The question is at which share of Al replaced by Ga the lattice parameter b of Al2AsP (Pmn2_1) reaches 7.860 Å, within 0.001 Å. Calculations with PET-OMAD-S in UPET 0.3.1 answer it. The only settings that can be computed are 0, 25, 50, 75 and 100 %.

The first run is at 50 %. It gives 7.868 Å. The first value lies above the target. One run cannot tell which way to move. A second run at 100 % gives 7.852 Å. A linear estimate from the last two runs puts the target near 75 %. The closest setting that can be used is 75 %. The run there gives 7.860 Å. The result falls inside the tolerance. The search is complete.